## Finding a crystal with a chosen minimum direct gap among crystals that contain aluminium

Which of 12 crystals that contain aluminium has a minimum direct gap of 2.2 eV, within 0.1 eV? To find out, we calculate the minimum direct gap of one candidate after another with PBE in VASP.

The table below gives the volume per atom of the candidates, as obtained in earlier calculations.

```
candidate	volume per atom (Å³)
LuAlO3 (P-3m1)	10.9
Sc3AlN4 (P-6m2)	12.8
Al5Sb2As2P (Imm2)	25.4
Al2GaBAs4 (Pm)	21.0
ZnAl6SnN8 (Pm)	11.4
Al3Ga3WO12 (R3)	9.9
Ca4Al6SO12 (I-43m)	16.4
AlB4SbAs4 (Cm)	16.6
Al2Ga2AsP3 (Cm)	21.5
Y2AlIn2N5 (Imm2)	12.9
ScAlO3 (P3m1)	11.8
Al2Ga2AsP3 (Pm)	21.5
```

For crystals that contain aluminium, previous results indicate that the minimum direct gap is mostly smaller where the volume per atom is larger. This trend is used to choose candidates.

For Y2AlIn2N5, the first crystal calculated, the result is 1.4 eV.

That is below the target, so we choose Al3Ga3WO12, whose volume per atom of 9.9 Å³ is smaller. It gives 3.1 eV.

A straight line through the last two results places the target at a volume per atom of about 11.5 Å³. The closest remaining candidate is ZnAl6SnN8 (11.4 Å³), which gives 2.2 eV.

This is the crystal that was looked for, so the search ends here.